### Screening crystals that contain arsenic by density

Calculations with r2SCAN in VASP 6.6.1, made for one candidate at a time, are to find which of 11 crystals that contain arsenic has a density of 3.048 g/cm³, within 0.200 g/cm³.

The search can draw on the mean atomic mass of each candidate, already known and given in the table below.

| candidate | structure | mean atomic mass (u) |
|---|---|---|
| AlBiAsP | P3m1 | 85 |
| NbWAsC | Pmma | 91 |
| Al2In2SbAs2P | Pm | 73 |
| B4SbAs5 | R3m | 54 |
| Al2BiAs | P-4m2 | 84 |
| AlGa2In2As4P | Cm | 73 |
| Nb5As6 | P6_3/mcm | 83 |
| Al2AsP | Pmc2_1 | 40 |
| GaAl3As4 | Pm | 56 |
| Li6SbAs | P4/nmm | 30 |
| MgSnAs2 | R3m | 73 |

Among crystals that contain arsenic, a higher mean atomic mass has mostly gone together with a higher density in earlier results, and the choice of candidates follows this trend. For Al2In2SbAs2P, the first candidate, the calculated density is 4.632 g/cm³. The result is too high. The next candidate therefore has a lower mean atomic mass: GaAl3As4, at 56 u, which gives 4.092 g/cm³. The value exceeds the target, so the search moves to a lower mean atomic mass, taking Al2AsP (40 u). Its result is 3.067 g/cm³. The value matches 3.048 g/cm³ within the tolerance, so this is the crystal sought.